The aim here is to find the pressure at which ZrTa2Nb3N6 (C2/m) has a volume per atom of 10.85 Å³, within 0.02 Å³. The volume per atom was calculated with PET-MAD-S 1.6 in UPET. Only the settings 0, 4, 8 and 12 GPa are accessible in these calculations.

We started at 0 GPa, which gives 11.02 Å³. At this point the value is too high. It is known that pressure lowers the volume per atom. Following this, we chose 4 GPa, which gives 10.86 Å³. This value is close enough to the target of 10.85 Å³, and no further runs are needed.